**Volume per atom of Cu3N (ReO3 type) as a function of biaxial strain in the (110) plane**

Goal: find the biaxial strain in the (110) plane at which the volume per atom of Cu3N (ReO3 type) equals 13.646 Å³ to within 0.020 Å³. Method: r2SCAN+D3(BJ)-ATM calculations in the unnamed plane-wave code. The available settings are -1.6, -0.8, 0, +0.8 and +1.6 %. Values between them cannot be run.

Run 1 is at 0 % and gives 13.443 Å³.

The next run uses +0.8 % and gives 13.540 Å³. This choice follows from two facts: the value so far is too low, and stretching a crystal usually gives it more volume.

A straight line through the last two runs reaches the target at about +1.67 %. The nearest available setting is +1.6 %, and it gives 13.640 Å³.

This result is within the tolerance, and the search ends after three runs.